The task was to find which of 10 crystals of space group F-43m had a mean nearest-neighbour distance of 1.674 Å, within 0.050 Å. The mean nearest-neighbour distance was calculated with optB86b-vdW in VASP 6.6.1 for one candidate at a time.

The table below gives the mean atomic mass of every candidate, which was known beforehand.

```
candidate,mean atomic mass (u)
YZrPt4,160.08
LiMgAuPd,83.66
ZrSiO4,30.55
Li2CdIr,79.63
LiZnAuSn,97.00
HfSiO4,45.10
Li2InIr,80.23
Li2GaIr,68.96
LiMgHgPd,84.56
Li2ZnIr,67.87
```

Among crystals of space group F-43m, earlier results indicated that the mean nearest-neighbour distance was mostly larger where the mean atomic mass was higher. The search was guided by this. The search began with LiZnAuSn. Its mean nearest-neighbour distance was calculated as 2.845 Å. With the result too high, we chose ZrSiO4, whose mean atomic mass of 30.55 u was lower. Its calculation gave 1.685 Å. This was the crystal in question, found after two runs.